PBE calculations in VASP are run one candidate at a time to find which of 15 films with (100) faces that contain silicon has a work function of 4.1 eV, within 0.1 eV.

For the candidates, earlier calculations provide the mean nearest-neighbour distance listed here.

| candidate | crystal structure | film | mean nearest-neighbour distance (Å) |
|---|---|---|---|
| TiSi(100) | Pnma | 16.3 Å | 2.4718 |
| NiSi(100) | Pnma | 5.1 Å | 2.2799 |
| PdPtSi2(100) | Pmn2_1 | 5.3 Å | 2.4007 |
| W2MoSi6(100) | Fmmm | 4.6 Å | 2.5493 |
| TiNiSi2(100) | – | 8 Å, Ti at the surface | 2.4027 |
| TiTaSi2(100) | Cmmm | 8.9 Å | 2.5770 |
| Pd2SiGe(100) | Pmn2_1 | 7.0 Å | 2.4337 |
| HfTiSi2(100) | – | 7 Å, Hf at the surface | 2.6822 |
| CoRuSi2(100) | P2_1 | 9.2 Å | 2.3166 |
| SrCdSi3(100) | I4mm | 4.6 Å | 2.6635 |
| ZrSiS(100) | P4/nmm | 16.0 Å | 2.5822 |
| ZrTiCoSi2(100) | I-4m2 | 7.6 Å | 2.4667 |
| Co2PtRuSi4(100) | – | 9 Å, Pt at the surface | 2.3289 |
| Zr2TiNbSi4(100) | – | 8 Å, Nb at the surface | 2.5130 |
| CoIrSiGe(100) | P2_1 | 13.9 Å | 2.3384 |

Guiding the choice here is a trend from earlier results for films with (100) faces that contain silicon, in which a larger mean nearest-neighbour distance mostly comes with a smaller work function.

The search begins with Zr2TiNbSi4(100), which gives 3.9 eV.

Too low. Next comes ZrTiCoSi2(100), whose mean nearest-neighbour distance is smaller at 2.4667 Å, and it gives 4.1 eV.

This is within the tolerance of the target, so this crystal is the one sought.